# The strain along [1-100] under uniaxial stress at which CdSnTe3 (R3m) reaches a given density

Search for the strain along [1-100] under uniaxial stress that brings the density of CdSnTe3 (R3m) to 6.51 g/cm³, within 0.01 g/cm³. The values are calculated with PBE in VASP. The set of possible settings is fixed. It consists of 0, +1.5, +3 and +4.5 %.

A first calculation at +1.5 % yields 6.58 g/cm³. Because stretching a crystal usually lowers its density and the current value is too high, the next setting to try is +3 %. This yields 6.54 g/cm³.

By a linear estimate the target lies near +4.1 %. The nearest setting available is +4.5 %. Result: 6.50 g/cm³. The tolerance is met. The search stops here.